## Adjusting biaxial strain in the (001) plane to reach a target volume per atom in TiNbMoSi6 (P2)

We want the biaxial strain in the (001) plane at which TiNbMoSi6 (P2) has a volume per atom of 13.802 Å³, with a tolerance of 0.040 Å³. Each run is a PET-OMAD-S calculation in UPET 0.3.1. Only the following settings can be used in a run: -1.2, 0, +1.2 and +2.4 %.

We start at +1.2 %. The result is 14.036 Å³. At this point the result is too high. It is known that stretching a crystal usually gives it more volume. Applying this, the next setting is -1.2 %, and the run gives 13.541 Å³. The linear estimate from the last two runs is about +0.1 %. At 0 %, the nearest available setting, the result is 13.785 Å³. This lies within the tolerance around the target, and the search is complete after three runs.